This section determines the biaxial strain in the (10-10) plane required for HfSiC2 (P6_3mc) to reach a volume per atom of 13.225 Å³ within 0.010 Å³. All runs were performed in VASP at the PBEsol level. Runs can be carried out at 0, +0.5, +1 and +1.5 % and at no other settings.

Starting at 0 % gave 12.980 Å³.

It is known that stretching a crystal usually gives it more volume. Because the current value is too low, +1 % was chosen next, and it yielded 13.140 Å³.

Joining the last two results by a straight line puts the target at roughly +1.53 %. At +1.5 %, the nearest available setting, the result was 13.220 Å³.

This lies within the tolerance, and the search was completed.

The following table collects every run described in this section, ordered as they were made.

```
strain (%)  volume per atom (Å³)
0                         12.980
1                         13.140
1.5                       13.220
```